Tuning of GaN (zinc blende) toward a target bulk modulus by means of the share of Ga replaced by Al

Calculations with PET-OMat-S, performed in UPET, are used to find the share of Ga replaced by Al that brings the bulk modulus of GaN (zinc blende) to 179.86 GPa within 1.00 GPa. The set of settings for which runs are possible is limited to 0, 25, 50, 75 and 100 %.

Starting at 0 %, the calculation yields 165.53 GPa.

A value that was too low was obtained at the extreme setting used first, so that only one side of the range was left to be searched. The calculation with 50 % gave 179.97 GPa.

This is within the tolerance of the target, 179.86 GPa, and the search was ended after two runs.

Interpolating between the results, a value of exactly 179.86 GPa corresponds to a setting of approximately 49.6 %.